The aim is a minimum direct gap of 0.946 eV for ZrHf2S6 (C2/m), within 0.010 eV. The biaxial strain in the (001) plane required is searched for with PBE+D3(BJ) in VASP 6.6.1. Calculations are available for -3, -1.5, 0, +1.5 and +3 % only.

The search is started at 0 %, which gives 0.989 eV. The value is too high. Since one run does not show which way to go, a second run is made at +3 %, giving 1.034 eV. The target is estimated at about -2.9 % by a straight line through the last two points. A run at -3 %, the nearest available setting, gives 0.834 eV. The results at -3 % and 0 % enclose the target. A run at -1.5 %, between these settings, gives 0.952 eV. The target is thus met within the tolerance after four runs.

All runs described above are listed below in the order in which they were made.

| strain (%) | minimum direct gap (eV) |
|---|---|
| 0 | 0.989 |
| 3 | 1.034 |
| -3 | 0.834 |
| -1.5 | 0.952 |